# Setting the volume per atom of VC (WC type) by biaxial strain in the (0001) plane

For VC (WC type), the biaxial strain in the (0001) plane is varied until the volume per atom equals 9.31 Å³ within 0.03 Å³. Each run is a WC calculation in SIESTA 5.4.2. Calculations can be carried out for -2, -1, 0, +1 and +2 % only, and at no other setting.

Run 1 at 0 %: 9.16 Å³. Status: too low. Because stretching a crystal usually gives it more volume, the search moves to +2 %, which yields 9.44 Å³.

The last two runs, joined by a straight line, give an estimate of about +1.1 %. The next run is at +1 %, the nearest setting available, and gives 9.30 Å³. The result meets the target of 9.31 Å³ within tolerance. The search ends after three runs.